# Searching crystals that contain nitrogen for a target minimum direct gap

In this example we had 11 crystals that contain nitrogen and wanted to find one with a minimum direct gap of 2.788 eV, within 0.100 eV. We calculated the minimum direct gap with r2SCAN in GPAW 26.7.0, one candidate at a time. We did not relax the structures in this step. They had already been relaxed with PBEsol.

For every candidate, the mean atomic mass was known in advance. It is given in the table below.

```
candidate  structure  mean atomic mass (u)
MgPbN2          R-3m                    65
GaAl3N4        I-42m                    26
Al2PN             Cm                    25
Al2GaP2N        Imm2                    33
YSc2N3          Immm                    37
AlGaIn4N6         Cm                    53
NaPN2          I-42d                    20
Al2GaN3         Immm                    28
CuCSN            R3m                    30
GaInB2N4        P2/m                    33
Ga4InBN6        P3m1                    41
```

Our choice was guided by earlier results for crystals that contain nitrogen. In those, a higher mean atomic mass had mostly come with a smaller minimum direct gap. The search started with Ga4InBN6. The calculation gave 1.166 eV. Too low. We moved to a crystal with a lower mean atomic mass and chose Al2GaN3, at 28 u. Its result was 3.552 eV. This was too high, so next we chose a crystal with a higher mean atomic mass: Al2GaP2N, whose mean atomic mass is 33 u. It gave 1.215 eV. A straight line through the last two results gave about 30 u for the mean atomic mass we needed. The closest candidate still available was CuCSN, at 30 u, and it gave 2.812 eV. That was close enough, and we had found the crystal we were after.